## Share of B replaced by Al required for a given band gap in BN (single layer)

For BN (single layer), the share of B replaced by Al is varied until the band gap comes to 3.09 eV within 0.07 eV. Method: PBE, program: SIESTA 5.4.2. The available settings are limited to 0, 33.3, 66.7 and 100 %.

The first run is made at 0 %. Result: 4.54 eV. With the first value too high and the first setting already at the edge of the range, all remaining candidates lie on one side. The run at 66.7 % followed, giving 3.62 eV. Further in the same direction, at 100 %, a value of 3.13 eV is found. This falls within the tolerance, so no further settings were tried.

The runs are summarised in the following table, in order of execution.

```json
[
  {"share replaced (%)": 0, "band gap (eV)": 4.54},
  {"share replaced (%)": 66.7, "band gap (eV)": 3.62},
  {"share replaced (%)": 100, "band gap (eV)": 3.13}
]
```